## Target effective hole mass of GeS (single layer): search over biaxial strain in its plane

Runs with PBEsol in VASP determine at which biaxial strain in its plane the effective hole mass of GeS (single layer) comes to 0.170 mₑ, within 0.006 mₑ. The settings open to calculation are -1.2, 0, +1.2 and +2.4 %, and no others.

At +2.4 % the result is 0.271 mₑ. The result of the first run, made at an end of the range, is too high. Only settings on one side are left, and +1.2 % comes next, giving 0.226 mₑ.

A straight line through the last two runs reaches the target at about -0.3 %. The nearest available setting, 0 %, gives 0.187 mₑ. The change was in the right direction but insufficient, so -1.2 % is next: 0.156 mₑ. No available setting gives 0.170 mₑ within the tolerance. It falls between the results for -1.2 % and 0 %, and the closer of these is -1.2 %, with 0.156 mₑ. Linear interpolation suggests about -0.7 %.

The following table collects the runs in the sequence in which they were performed.

\begin{tabular}{lr}
\hline
strain (\%) & hole mass (mₑ) \\
\hline
2.4 & 0.271 \\
1.2 & 0.226 \\
0 & 0.187 \\
-1.2 & 0.156 \\
\hline
\end{tabular}